## Which of the crystals that contain aluminium has the wanted minimum direct gap?

The question here is which of 11 crystals that contain aluminium reaches a minimum direct gap of 2.32 eV, give or take 0.10 eV. We calculated the minimum direct gap one candidate at a time, using PBE0@PBE in GPAW 26.7.0. We did not relax the structures in this step. They had already been relaxed with PBE+D3(BJ). We already have the mean atomic mass for all candidates. It is given in the following table.

```
candidate	mean atomic mass (u)
AlGa2B3P6 (Amm2)	32.06
Al3Ga5S8 (P3m1)	42.88
Al4TeSeS2 (P3m1)	47.33
Al3Se2S (Cm)	45.16
AlB5N6 (R32)	13.76
AlB7N8 (Amm2)	13.42
Al3Ga5Se8 (P3m1)	66.33
AlGaIn2N4 (Pmm2)	47.80
Al4Se3S (P3m1)	47.11
AlB3N4 (Pmm2)	14.43
Al2SeS (P-3m1)	41.25
```

Previous results for crystals that contain aluminium suggest that the mean atomic mass and the minimum direct gap tend to move in opposite directions: a higher mean atomic mass mostly means a smaller minimum direct gap. We let this guide our choice.

First we calculated Al3Se2S: 2.77 eV. Since this is too high, the next candidate should have a higher mean atomic mass. We chose AlGaIn2N4 (47.80 u) and got 2.33 eV. Since this is within the tolerance of the target, we can stop here.